Adjusting strain along [0001] under uniaxial stress in LiTaNbAgO6 (R3) until the volume per atom matches the target

Target for LiTaNbAgO6 (R3): a volume per atom of 12.03 Å³, within 0.01 Å³. I change the strain along [0001] under uniaxial stress and calculate each setting with PBE in VASP 6.6.1. My runs have to be done at one of -2, -1, 0, +1 and +2 %.

The first run, at -1 %, gives 11.91 Å³. So far the result is too low. I know that stretching a crystal usually gives it more volume, so the next setting to try was 0 %. It gave 11.97 Å³. By a straight line through the last two results, the target lies at about +1.0 %. I ran the nearest setting, +1 %, and got 12.03 Å³. That matches 12.03 Å³ within tolerance. Done.

All runs from this entry, in the order I carried them out, are in the table below.

\begin{tabular}{lr}
\hline
strain (\%) & volume per atom (Å³) \\
\hline
-1 & 11.91 \\
0 & 11.97 \\
1 & 12.03 \\
\hline
\end{tabular}